Find which of 10 crystals that contain lead has a band gap within 0.100 eV of 1.192 eV. Each candidate is calculated in turn, using HSE06@PBE in GPAW. Structural relaxation had been carried out beforehand with r2SCAN. The candidates are listed below with their mean atomic mass, which is known beforehand.

```
candidate   structure  mean atomic mass (u)
HfAl2PbO6      P4/mmm                  53.6
ZrHf2Pb3O9       Amm2                  80.9
PbSb2S3O3          Cm                  66.1
ZnPb3Se2S2       P3m1                 113.6
CdPbTe2        I4/mcm                 143.7
CdPb3Se4         C2/m                 131.2
BaZrHfPbO6       Pmmm                  71.0
ZnSnPbSe4         I-4                 101.0
HfPbO3           Amm2                  86.7
SiGePbO6           P2                  44.9
```

Earlier results suggest that, for crystals that contain lead, a higher mean atomic mass usually comes with a smaller band gap, so we choose accordingly.

First, HfAl2PbO6: 3.438 eV. The value is too high. Moving to a higher mean atomic mass, ZnPb3Se2S2 (113.6 u) gives 1.567 eV. A linear estimate from the last two results gives a mean atomic mass of roughly 125.6 u. The closest remaining candidate is CdPb3Se4, at 131.2 u, which gives 1.239 eV. This is the crystal we were looking for, so the search ends here.